**Searching among crystals that contain phosphorus for a particular effective electron mass**

The task: find among 11 crystals that contain phosphorus one whose effective electron mass is 1.55 mₑ, within 0.02 mₑ. I worked through the candidates one at a time with optB88-vdW in CP2K 2026.2. I started from earlier calculations, which provide the minimum direct gap of every candidate, as listed below.

<table>
<tr><th>candidate</th><th>structure</th><th>minimum direct gap (eV)</th></tr>
<tr><td>AlInAsP</td><td>P3m1</td><td>0.5</td></tr>
<tr><td>AlB7P8</td><td>Pmm2</td><td>0.7</td></tr>
<tr><td>Al3BAs2P2</td><td>P3m1</td><td>0.6</td></tr>
<tr><td>Al4As3P</td><td>P-43m</td><td>1.6</td></tr>
<tr><td>Al3InAs2P2</td><td>P3m1</td><td>0.9</td></tr>
<tr><td>AlB3P2N2</td><td>Pmm2</td><td>1.5</td></tr>
<tr><td>YPS4</td><td>I-4</td><td>2.0</td></tr>
<tr><td>B2PN</td><td>P-6m2</td><td>0.6</td></tr>
<tr><td>AlIn2AsP2</td><td>Cm</td><td>0.6</td></tr>
<tr><td>AlGa2As2P</td><td>I-4m2</td><td>0.9</td></tr>
<tr><td>Na3P</td><td>ReO3 type</td><td>0.6</td></tr>
</table>

For crystals that contain phosphorus, earlier results show a clear tendency: a larger minimum direct gap mostly comes with a larger effective electron mass. I let this guide the choice.

The first candidate is AlIn2AsP2, and its effective electron mass comes out as 0.06 mₑ. Since the value is too low, I chose YPS4, with a minimum direct gap of 2.0 eV, which is larger. The result is 1.55 mₑ. This is the crystal I was looking for, and the search ends after two runs.